The aim here is to find the strain along [11-20] under uniaxial stress that gives YMoSe3 (P3m1) a transverse strain of -0.458 %, within 0.050 %. All runs use PBE+D3(BJ), in VASP 6.6.1. Values can be obtained at -1.5, -0.75, +0.75 and +1.5 %, but not in between.

The first setting is -1.5 %. It gives 0.491 %.

So far the value is too high. It is known that a crystal that is stretched in one direction usually shrinks across it. The search therefore moves to -0.75 %, which gives 0.250 %.

A linear estimate from the last two runs puts the target near +1.45 %. The closest available setting is +1.5 %, which gives -0.487 %.

This meets the target of -0.458 % within the tolerance. The search is complete.